At which biaxial strain in the (001) plane does the volume per atom of TaCuS3 (Pnma) reach 19.533 Å³, within 0.040 Å³? I answered this with PBEsol calculations in GPAW. The only settings available for runs are -2, -1, 0, +1 and +2 %.

I started at 0 %, which gives 19.076 Å³.

The result so far is too low. Since stretching a crystal usually gives it more volume, I moved to +1 %, which gives 19.306 Å³.

The linear estimate from the last two points is about +2.0 %. I ran the closest available setting, +2 %, and got 19.544 Å³.

This lies within the tolerance, which ends the search after three runs.